This section determines, by PBE calculations in VASP 6.6.1, the share of Si replaced by In for which the density of states near the Fermi level of ZrHfTi2Si4 (Pm) is 0.40 states/eV per atom, within 0.01 states/eV per atom. Runs are restricted to the settings 0, 6.25, 12.5 and 25 %.

The initial run is made at 25 % and gives 0.51 states/eV per atom. At the limit of the range the value obtained was higher than required. The search therefore moves inward to 12.5 %, for which the calculation gives 0.45 states/eV per atom. The straight line through the two most recent points crosses the target at about 2.1 %. A run at 0 %, the nearest available setting, gives 0.37 states/eV per atom. A straight line through the last two runs reaches the target at about 4.7 %. The nearest available setting, 6.25 %, gives 0.40 states/eV per atom. The run at 6.25 % gives 0.40 states/eV per atom, which meets the target. In total, four runs were made.